Searching crystals of space group P4/mmm for a target maximum zone-centre phonon frequency without LO shift

This protocol describes a search through 11 crystals of space group P4/mmm for a maximum zone-centre phonon frequency without LO shift of 242 cm⁻¹, within 30 cm⁻¹. The candidates are calculated one by one with UPET 0.3.1 at the PET-OMAD-S level.

We begin from values obtained in earlier calculations. The bulk modulus of each candidate is shown below.

```
candidate   bulk modulus (GPa)
MgZnSe2                   69.9
CaLi2HfSn4                55.7
Ti2RuMo                  184.6
Sr2ScVO6                 155.6
Sr2ScTaO6                157.2
CsCdIBr2                  27.2
TiAlN2                   226.4
HgPbTeS                   50.5
La6MgGa                   34.8
MgZnAg6                  100.3
Sr2ScNbO6                152.9
```

Earlier results for crystals of space group P4/mmm show that those with a higher bulk modulus mostly have a higher maximum zone-centre phonon frequency without LO shift. This guides the choice of the next candidate.

1. We start with CsCdIBr2 and obtain a maximum zone-centre phonon frequency without LO shift of 148 cm⁻¹.
2. The result is below the target. We therefore choose a candidate with a higher bulk modulus, namely HgPbTeS (50.5 GPa), and obtain 122 cm⁻¹.
3. HgPbTeS does not follow the rule of thumb: its result lies further from the target. This shows that the bulk modulus is not all that matters. The search continues. Since we are below the target, we move to a higher bulk modulus. MgZnSe2, at 69.9 GPa, gives 234 cm⁻¹.

That meets the target of 242 cm⁻¹, so the search stops with this crystal.